A search among crystals that contain tantalum for a prescribed Young's modulus

Sequential PET-OMAD-S calculations in UPET are used to identify, among 9 crystals that contain tantalum, a crystal with a Young's modulus of 57.4 GPa within 10.0 GPa.

For each candidate, the formation energy is available from earlier calculations and is given in the table below.

```
candidate    structure  formation energy (eV/atom)
TaNbBi2             Pc                        0.36
TaNbCu6Se8       P-42m                       -0.49
Ti3Ta3Si2B        P31m                       -0.65
Ta2W3C2N3         P3m1                       -0.69
TaNbSi2           R-3m                       -0.21
Ti2Ta2NbSi5        R3m                       -0.31
TaNb3V2C6         C2/m                       -0.57
TiTaNb2        Heusler                        0.02
TiTaW2            Pmmm                       -0.02
```

Among crystals that contain tantalum, previous calculations indicate that those with a higher formation energy mostly have a lower Young's modulus, which is used to select the next candidate. Initial candidate: Ti2Ta2NbSi5, with 123.2 GPa. Since the result is too high, the next candidate has a higher formation energy. TaNbSi2, with -0.21 eV/atom, gives 140.4 GPa. Contrary to the rule, the result for TaNbSi2 is further from the target. Formation energy therefore does not fully control the result. Since the result is too high, the next candidate has a higher formation energy. TiTaW2, with -0.02 eV/atom, gives 133.0 GPa. The next candidate, TiTaNb2, has a higher formation energy of 0.02 eV/atom, chosen because the last result was too high. Its result is 54.8 GPa. This crystal meets the criterion. The search ends after four runs.